# Locating a target formation energy among crystals of space group P4/mmm that contain ruthenium

Among 12 crystals of space group P4/mmm that contain ruthenium, the one with a formation energy of -0.604 eV/atom, within 0.100 eV/atom, was sought. The formation energy was calculated for one candidate at a time at the r2SCAN level with the unnamed plane-wave code. Values of the mean atomic mass, available for all candidates beforehand, are collected below.

| candidate | mean atomic mass (u) |
|---|---|
| Ba2HfRuO6 | 65 |
| Ti2AlRu | 56 |
| NiAgRu2 | 92 |
| IrRu | 147 |
| Sr3Zr2RuO9 | 46 |
| VRuSi4 | 44 |
| ScRuBi2O6 | 66 |
| Ba2ZrRuO6 | 56 |
| NbAlRu2 | 81 |
| TaRhRu2 | 122 |
| Ba2TiRuO6 | 52 |
| Ta3GaRu2 | 136 |

Earlier results for crystals of space group P4/mmm that contain ruthenium show that those with a higher mean atomic mass mostly have a higher formation energy. This trend was used to guide the choice of candidates.

Initially, Ba2TiRuO6 was calculated, and its formation energy was found to be -2.707 eV/atom.

The result lay below the target. Accordingly, a candidate with a higher mean atomic mass was selected, namely TaRhRu2 (122 u), which gave -0.355 eV/atom.

A crystal with a lower mean atomic mass was required, since the result was too high. For NiAgRu2, with 92 u, the calculation yielded 0.549 eV/atom.

The result for NiAgRu2 moved away from the target, contrary to the rule of thumb, which indicates that the mean atomic mass is not the only factor. The search was nevertheless continued. Since the value exceeded the target, Ti2AlRu, with a lower mean atomic mass of 56 u, was calculated next, yielding -0.560 eV/atom.

This crystal is therefore the one that was sought, and the search was ended.